The task here is to find the biaxial strain in the (0001) plane at which the band gap of BN (P-6m2) comes to 4.65 eV, within 0.01 eV. We answer it by calculation with r2SCAN in VASP. The crystal structures had been relaxed beforehand with another method, r2SCAN+rVV10. Only a discrete set of settings can be examined here, namely 0, +1.5, +3 and +4.5 %.

We begin at 0 % and obtain 4.92 eV.

The first run used a setting at one end of the available range, and its value came out too high. Only the settings on one side of it therefore remain, and the next is +1.5 %, which gives 4.83 eV.

A straight line through the last two runs reaches the target at about +4.5 %. The nearest setting available is +4.5 %, which gives 4.64 eV.

With this result inside the tolerance, the search is complete. It took three runs.